## Screening crystals that contain palladium by net spin moment per atom

Aim: among 8 crystals that contain palladium, find one with a net spin moment per atom of 1.050 μB, within 0.030 μB. Candidates are calculated one by one with PBE in Quantum ESPRESSO. Crystal structures were relaxed with PBEsol before these calculations.

Values of density of states near the Fermi level for the candidates come from earlier calculations and are given below.

| candidate | structure | DOS within 0.2 eV of the Fermi level (states/eV per atom) |
|---|---|---|
| Fe3PdN | Pm-3m | 0.808 |
| Mn3PdN | Pm-3m | 0.737 |
| MnCoPdPt5 | Pmm2 | 1.187 |
| CoNiPd | P3m1 | 1.177 |
| FePdPt2 | Pmmm | 0.883 |
| Fe2Pd3Pt3 | P4mm | 0.956 |
| MnFeNiPd | P4mm | 0.668 |
| MnCoNi3Pd3 | P-4m2 | 1.073 |

In earlier results for crystals that contain palladium, the net spin moment per atom was mostly smaller where the density of states near the Fermi level was higher. This rule, limited to crystals that contain palladium, informs the selection.

1. MnCoPdPt5 is calculated first and gives 0.833 μB.
2. Below the target, so the search moves to a lower density of states near the Fermi level. MnCoNi3Pd3, with 1.073 states/eV per atom, gives 1.066 μB.

This crystal is the one sought. The search is complete after two runs.